### Search over strain along [001] under uniaxial stress for a given volume per atom of ZrO2 (P2_1/c)

The aim of this series of runs is to find the strain along [001] under uniaxial stress at which the volume per atom of ZrO2 (P2_1/c) reaches 11.58 Å³, within 0.01 Å³. Each run is a PBEsol calculation in SIESTA 5.4.2. Calculations in this data set can be run only at -2, -1, 0, +1 and +2 %, and no intermediate settings are available.

The search begins at 0 %, where the result is 11.65 Å³.

The value so far was too high, and since stretching a crystal usually gives it more volume, the search moved to -2 %, which gave 11.49 Å³.

A linear estimate from the last two runs places the target near -0.9 %, so the next run is made at the nearest available setting, -1 %. It yields 11.58 Å³.

The result falls within the tolerance around the target 11.58 Å³, which ended the search after three runs.

For reference, the following table gives each of these runs in the sequence in which they were performed.

```
strain (%),volume per atom (Å³)
0,11.65
-2,11.49
-1,11.58
```